**Searching crystals that contain vanadium for a target maximum zone-centre phonon frequency without LO shift**

The aim is to find, among 10 crystals that contain vanadium, one whose maximum zone-centre phonon frequency without LO shift comes to 959 cm⁻¹, within 20 cm⁻¹. I ran PET-MAD-S 1.6 in UPET 0.3.1 for one candidate at a time.

From earlier calculations I already have the mean nearest-neighbour distance of every candidate. They are listed here:

```
candidate  structure  mean nearest-neighbour distance (Å)
VGaS4           Cmmm                                2.323
Li2VSbO6         R-3                                1.894
Ba2VBiN4        P4mm                                2.213
HfTiVN3         P3m1                                2.132
VCdAsO6          P-1                                1.772
HfVCN            R3m                                2.150
V2Se8I          I422                                2.473
BiVO4           Cmmm                                1.942
NbVCO           P3m1                                2.118
V2AgHO6           R3                                1.696
```

For crystals that contain vanadium, the earlier data suggest a pattern: the mean nearest-neighbour distance and the maximum zone-centre phonon frequency without LO shift mostly move in opposite directions. So when I needed a lower maximum zone-centre phonon frequency without LO shift, I looked at candidates with a larger mean nearest-neighbour distance. I calculated HfVCN first. The result was 704 cm⁻¹. The result was below the target, so the next run was Li2VSbO6, with its smaller mean nearest-neighbour distance of 1.894 Å. It gave 833 cm⁻¹. That is too low, so I moved to a crystal with a smaller mean nearest-neighbour distance: VCdAsO6, at 1.772 Å. It gave 945 cm⁻¹. This crystal is the one I was looking for, so the search ends here.